# Finding the pressure that gives LaAlO3 (R-3c) the mean nearest-neighbour distance I want

The question is at which pressure the mean nearest-neighbour distance of LaAlO3 (R-3c) reaches 1.9980 Å, within 0.0010 Å, and SCAN calculations in VASP are used to find it. Only 0, 3, 6, 9 and 12 GPa are available as settings for the runs.

A first calculation at 0 GPa comes out at 2.0210 Å. At this point the result is too high. We know that pressure usually brings the atoms closer together, so the search moves to 6 GPa, and that run gives 2.0052 Å. From a straight line through the last two runs, the target should be met at around 8.7 GPa. The closest setting is 9 GPa, and it gives 1.9983 Å. That meets the target within the tolerance, so we can stop here.

All of the runs mentioned so far are collected below, in the order in which they were made.

| pressure (GPa) | mean nearest-neighbour distance (Å) |
|---|---|
| 0 | 2.0210 |
| 6 | 2.0052 |
| 9 | 1.9983 |